To identify the pressure giving a lattice parameter a of 5.096 Å (tolerance 0.004 Å) for MnCd2O4 (I4/mmm), we performed PBEsol calculations in GPAW at several settings. Runs are available at 0, 2.5, 5 and 7.5 GPa and at no other settings.

At 2.5 GPa, the calculated value is 5.131 Å. Given that pressure usually shortens the lattice parameters, and that the value found so far is too high, the search continues at 5 GPa. The result there is 5.108 Å. The previous step fell short of the target while moving the right way. The next setting, 7.5 GPa, gives 5.087 Å. No available setting meets the tolerance. The target, 5.096 Å, lies between the results for the neighbouring settings 5 GPa and 7.5 GPa, of which 7.5 GPa comes closer, at 5.087 Å. Interpolating linearly between them places the target at approximately 6.4 GPa.